Using CHGNet 0.3.0 in the chgnet package, I search for the biaxial strain in the (0001) plane at which the density of SrTiO3 (P6_3/mmc) equals 4.59 g/cm³, within 0.01 g/cm³. The settings at which I am able to carry out runs are 0, +1.2, +2.4 and +3.6 %.

I begin at 0 %, which gives 4.80 g/cm³. My result is too high at this point. Since stretching a crystal usually lowers its density, the next setting should be +1.2 %. It gives 4.73 g/cm³. From the last two runs, a straight line suggests about +3.6 %. I take +3.6 %, the nearest available setting, which gives 4.59 g/cm³. That is close enough to the target of 4.59 g/cm³, and I stop after three runs.

The table below lists all the runs I have just described, in the order in which I made them.

```
strain (%),density (g/cm³)
0,4.80
1.2,4.73
3.6,4.59
```